Which of 11 crystals that contain sodium had a shear modulus of 10.79 GPa, within 0.80 GPa? We calculated one candidate after another with r2SCAN+D3(BJ) in GPAW.

The volume per atom of each candidate was known from earlier calculations:

```json
[
  {"candidate": "KNa3H4", "structure": "Pm-3m", "volume per atom (Å³)": 15.83},
  {"candidate": "Na4HF3", "structure": "Pm-3m", "volume per atom (Å³)": 12.25},
  {"candidate": "NaH", "structure": "rock salt", "volume per atom (Å³)": 13.37},
  {"candidate": "Na4H3F", "structure": "Pm-3m", "volume per atom (Å³)": 12.89},
  {"candidate": "NaSnP", "structure": "P6_3mc", "volume per atom (Å³)": 24.89},
  {"candidate": "K3NaH4", "structure": "Pm-3m", "volume per atom (Å³)": 19.95},
  {"candidate": "Na2Ag2TeSe", "structure": "P4mm", "volume per atom (Å³)": 22.94},
  {"candidate": "NaF", "structure": "rock salt", "volume per atom (Å³)": 12.00},
  {"candidate": "KNaTe", "structure": "P4/nmm", "volume per atom (Å³)": 33.88},
  {"candidate": "NaHgP", "structure": "P6_3mc", "volume per atom (Å³)": 24.81},
  {"candidate": "KNaH2", "structure": "P4/mmm", "volume per atom (Å³)": 17.98}
]
```

Among crystals that contain sodium, earlier results had shown that the shear modulus was mostly lower where the volume per atom was larger. We used this to pick candidates.

The first candidate was Na2Ag2TeSe, with a shear modulus of 17.06 GPa. Since the result was too high, we chose NaSnP, with a larger volume per atom of 24.89 Å³. It gave 23.87 GPa. Contrary to the rule of thumb, NaSnP took the result further from the target. The volume per atom alone did not decide the outcome, and we continued. To bring the value down, we picked KNaTe, with a larger volume per atom of 33.88 Å³, and obtained 10.66 GPa. This was the crystal being looked for, and the search ended there.